The minimum optical phonon frequency of LuF3 (P-3m1) is to be brought to 102.3 cm⁻¹, within 3.0 cm⁻¹. The required strain along [0001] under uniaxial stress is found by runs with SevenNet-0, done in SevenNet. The runs are limited to -3.6, -2.4, -1.2 and 0 %.

The starting point is 0 %. There, 138.0 cm⁻¹ is found.

Too high a value was returned by the first run. That run had been made at an extreme setting. For this reason the remaining candidates all lie on one side, and -2.4 % is taken next. The result is 103.9 cm⁻¹. The tolerance is met, so no further runs are needed.